The aim is to find the thickness of a film with (11-20) faces that brings the density of states near the Fermi level of LiHfGa (P-6m2) to 1.002 states/eV per atom, within a tolerance of 0.008 states/eV per atom. The calculations are carried out with PBE in GPAW. No settings other than 4.4, 6.6, 8.8 and 11 Å could be computed in this series.

At 4.4 Å, the result was 1.157 states/eV per atom. Because the first run was made at the extreme setting and its result was too high, the search can proceed in one direction only. The run at 6.6 Å followed and gave 1.150 states/eV per atom.

The direction was correct but the step too small. Continuing to 8.8 Å gave 1.104 states/eV per atom. The target was approached but not reached. The next run was therefore made further along, at 11 Å, and it gave 1.006 states/eV per atom. The result agrees with the target of 1.002 states/eV per atom within the tolerance, so no further runs are needed. The search took four runs.